To find the biaxial strain in the (0001) plane at which BaSr2Ti3O9 (P-3m1) attains an in-plane stress of -8.185 GPa, within 0.700 GPa, we performed a series of MACE-MPA-0 calculations with MACE. Since runs are possible only at -2, -1, +1 and +2 %, the answer is restricted to these values.

Starting at -1 %, we obtain -3.798 GPa. It is known that more stretching needs more tensile stress. As the current result was too high, this pointed to -2 % as the next setting, and the run there gave -7.836 GPa. This is close enough to the target of -8.185 GPa to fall within the tolerance, which ended the search.